Question: which biaxial strain in the (10-10) plane gives In2AsP (R3m) a volume per atom of 28.022 Å³, to within 0.060 Å³? Runs with tblite at the GFN1-xTB level settle it. The calculations are limited to -1.5, 0, +1.5 and +3 %.

At 0 %, the starting value is 27.239 Å³. The value so far is too low. Since stretching a crystal usually gives it more volume, the next setting is +1.5 %, which gives 27.633 Å³. A linear estimate from the last two runs puts the target at about +3.0 %, so we run the closest setting, +3 %, and get 28.039 Å³. The result is within tolerance, which ends the search after three runs.

All runs, in the order made:

```
strain (%),volume per atom (Å³)
0,27.239
1.5,27.633
3,28.039
```